Tuning the biaxial strain in its plane to reach a chosen ionisation energy in PbSe (single layer)

Take PbSe (single layer). We change its biaxial strain in its plane until the ionisation energy is 4.822 eV, within 0.020 eV. The calculations are LDA, done in CP2K. There are runs at -2, -1, 0, +1 and +2 %. Those are the only settings we can use.

First try: 0 %. That gives 4.579 eV. Too low. With only one point, the direction is unclear. A second run at −2 % gives 4.321 eV. Use the last two points for a linear estimate. That gives about +1.9 %. The available setting nearest to it is +2 %, with 4.811 eV. That is close enough to the target. The search took three runs.

The table below lists every run described so far. They appear in the order in which they were done.

```
strain (%)  ionisation energy (eV)
0                            4.579
−2                           4.321
2                            4.811
```